This section shows how the biaxial strain in the (001) plane needed for a mean nearest-neighbour distance of 1.860 Å in NaPN2 (I-42d) can be found by calculation. We accept a deviation of 0.002 Å and use PBEsol in Quantum ESPRESSO. The available settings are limited to 0, +1.5, +3 and +4.5 %, and the answer must be sought among these.

We begin at 0 % and obtain 1.835 Å. Our result is too low, and we use what is known to decide the next step. As stretching a crystal usually moves its atoms apart, the appropriate setting is +3 %. With it we obtain 1.861 Å. The value agrees with the target of 1.860 Å within the tolerance, which concludes the search after two runs. An interpolation between the runs suggests that the value of exactly 1.860 Å corresponds to roughly +2.88 %.